Locating the strain along [100] under uniaxial stress at which Al2GaInN4 (I-4) attains a required uniaxial stress

Using the unnamed code with LDA, we determined which strain along [100] under uniaxial stress brings the uniaxial stress of Al2GaInN4 (I-4) to -1.587 GPa, allowing a deviation of 0.400 GPa. Runs are available at -2.4, -1.2, +1.2 and +2.4 % and at no other settings.

The initial setting of -2.4 % results in -3.448 GPa. The current value is too low. As more stretching needs more tensile stress, the appropriate next setting is -1.2 %, and this yields -1.792 GPa. This meets the target within the tolerance, and the search is therefore complete.